### Which of the crystals of space group I4_1/amd has the wanted maximum atomic spin moment

I looked for a maximum atomic spin moment of 6.89 μB, within 0.20 μB, among 12 crystals of space group I4_1/amd. Each candidate was calculated in turn, using PBE+U in VASP. From earlier calculations, the candidates have the following volumes per atom.

\begin{tabular}{lr}
\hline
candidate & volume per atom (Å³) \\
\hline
ZnCr2O4 & 10.9 \\
Ni2AsO5 & 11.9 \\
EuZn3Sn8 & 27.0 \\
EuZnSi2 & 19.8 \\
Ni2PO5 & 10.8 \\
EuAl2NiPt8 & 16.7 \\
FeAl2O4 & 10.0 \\
Co2Hg2OF6 & 13.6 \\
LaVO4 & 15.6 \\
Ni2SbO5 & 13.3 \\
Cr2SbO5 & 13.8 \\
EuCo9Sn2 & 14.4 \\
\hline
\end{tabular}

Earlier results help here. For crystals of space group I4_1/amd, those with a larger volume per atom mostly show a larger maximum atomic spin moment. So the volume per atom guides the search.

Co2Hg2OF6 came first, with a result of 2.79 μB. That falls short. A crystal with a larger volume per atom should help, so I ran EuAl2NiPt8, whose volume per atom is 16.7 Å³. It gave 6.67 μB. The value was too low, so the next candidate needed a larger volume per atom. EuZnSi2 has 19.8 Å³. Its result was 6.68 μB. That is too low, so I picked a crystal with a larger volume per atom: EuZn3Sn8, at 27.0 Å³. It gave 6.77 μB. This one fits, so I stopped here.